Goal: a formation energy of −1.821 eV/atom, within 0.070 eV/atom, among 11 crystals of space group P-3m1. One candidate per run, calculated with PBE in GPAW.

The mean atomic mass is available for all candidates beforehand:

<table>
<tr><th>candidate</th><th>mean atomic mass (u)</th></tr>
<tr><td>NiCuSn2</td><td>89.91</td></tr>
<tr><td>K3Cr2AgO8</td><td>32.65</td></tr>
<tr><td>Ge6SeS5</td><td>56.25</td></tr>
<tr><td>K2TiF6</td><td>26.67</td></tr>
<tr><td>VCo2Si6</td><td>37.48</td></tr>
<tr><td>NbGaTe2</td><td>104.46</td></tr>
<tr><td>Al3NiCu2</td><td>44.46</td></tr>
<tr><td>Li3Bi2PS6</td><td>55.18</td></tr>
<tr><td>Al3NiRu2</td><td>56.96</td></tr>
<tr><td>Lu2ScZn9</td><td>81.94</td></tr>
<tr><td>VMnBi2</td><td>130.96</td></tr>
</table>

Within crystals of space group P-3m1, candidates with a higher mean atomic mass have mostly shown a higher formation energy in earlier results, which directs the selection.

1. Li3Bi2PS6 comes first and gives −0.610 eV/atom.
2. Too high. A candidate with a lower mean atomic mass is next, K3Cr2AgO8 (32.65 u), which gives −1.778 eV/atom.

This is the crystal being looked for. The search ends after two runs.